# Finding a crystal with a set Young's modulus among crystals of space group P3m1 that contain sulfur

The question is which of 9 crystals of space group P3m1 that contain sulfur has a Young's modulus of 61 GPa, within 1 GPa. The Young's modulus is calculated with r2SCAN in GPAW, one candidate at a time. For each candidate, the mean nearest-neighbour distance was calculated earlier. The table below collects these values.

| candidate | mean nearest-neighbour distance (Å) |
|---|---|
| Zn2HgTe2S | 2.53 |
| ZnCdSeS | 2.45 |
| Zn2Cd2SeS3 | 2.42 |
| Cd4TeSeS2 | 2.60 |
| ZnCdHgS3 | 2.44 |
| Zn3HgSeS3 | 2.38 |
| MgHg2S3 | 2.51 |
| Cd3HgSeS3 | 2.57 |
| Cd2HgTe2S | 2.69 |

For crystals of space group P3m1 that contain sulfur, earlier results link the mean nearest-neighbour distance to the Young's modulus. A larger mean nearest-neighbour distance mostly means a lower Young's modulus. Candidates are chosen accordingly.

The first candidate is Zn2HgTe2S. Its Young's modulus comes out as 51 GPa. Too low. The next pick is ZnCdHgS3, whose mean nearest-neighbour distance is smaller, at 2.44 Å. It gives 52 GPa. Since the value is too low, Zn3HgSeS3 follows. Its mean nearest-neighbour distance of 2.38 Å is smaller. The calculation gives 71 GPa. By a straight line through the last two points, the target needs a mean nearest-neighbour distance of about 2.41 Å. Of the remaining crystals, Zn2Cd2SeS3 is closest with 2.42 Å. It yields 61 GPa. Its value meets the target of 61 GPa within the tolerance. The search stops with this crystal.